Which biaxial strain in the (001) plane gives Mg2Zn3O5 (Cm) a mean nearest-neighbour distance of 1.9637 Å? A result within 0.0010 Å counts as a hit. Runs are made with PBEsol in VASP. The calculations can be done only at -2.4, -1.2, 0, +1.2 and +2.4 %.

The first setting tried is 0 %. It yields 1.9695 Å. Our value is too high. It is known that stretching a crystal usually moves its atoms apart. This points to -2.4 % as the next setting. With -2.4 %, the value is 1.9577 Å. The last two runs give a linear estimate of about -1.2 %. The nearest available setting is -1.2 %. There we get 1.9635 Å. The result agrees with 1.9637 Å within the tolerance. The search ends after three runs.